The task is to find the pressure at which Ti2CO2 (I-4m2) has a minimum direct gap of 1.80 eV, to within 0.02 eV. Each run uses GLLB-SC in GPAW. The geometries are those obtained by relaxing each crystal with PBEsol. Runs can only be done at 0, 3, 6, 9 and 12 GPa. Nothing in between is available.

At 0 GPa, the first calculation yields 1.97 eV.

With the first run at an extreme setting giving too high a value, there was only one way to go, and 3 GPa was run next, giving 1.81 eV.

This lies within the tolerance, and the search ends.